It was to be determined at which biaxial strain in the (0001) plane the strain normal to the plane of Na2TaNbO6 (R3) comes to 1.24 % within 0.10 %. Calculations were performed with CP2K at the PBE level. No runs can be carried out except at -2, -1, +1 and +2 %.

At −1 %, a value of 0.61 % was obtained in the first run. So far the result is too low. It is known that a crystal that is stretched in a plane usually gets thinner across it. Accordingly, −2 % is chosen as the next setting, and 1.21 % is obtained. This lies within the tolerance, and the search is ended.